# Searching crystals that contain gallium for a target effective hole mass

We look for a crystal among 8 crystals that contain gallium whose effective hole mass is 0.589 mₑ, to within 0.020 mₑ. Candidates are calculated one by one with PBE in GPAW 26.7.0. The structures used here are not relaxed with the same method. They were relaxed earlier with PBEsol.

Earlier calculations give the minimum direct gap for every candidate, as shown in the following table.

| candidate | minimum direct gap (eV) |
|---|---|
| Ga5InAs2P4 (Cm) | 0.9 |
| Al2GaAs3 (Cc) | 1.5 |
| AlGaTlP3 (Imm2) | 0.9 |
| Ga4SeS3 (Pm) | 2.0 |
| AlGa2As2P (Cm) | 1.4 |
| YAlGa2O6 (R3) | 3.5 |
| Al5GaN6 (P3m1) | 3.6 |
| AlGaAg2S4 (I-4) | 1.5 |

We rely on a trend seen in earlier results for crystals that contain gallium. Those with a larger minimum direct gap mostly have a larger effective hole mass. For the first candidate, AlGaAg2S4, the effective hole mass comes out as 0.560 mₑ. The value lies below the target. The next candidate, Ga4SeS3, has a larger minimum direct gap of 2.0 eV and yields 0.580 mₑ. This crystal is the one the search was for. It took two runs to find it.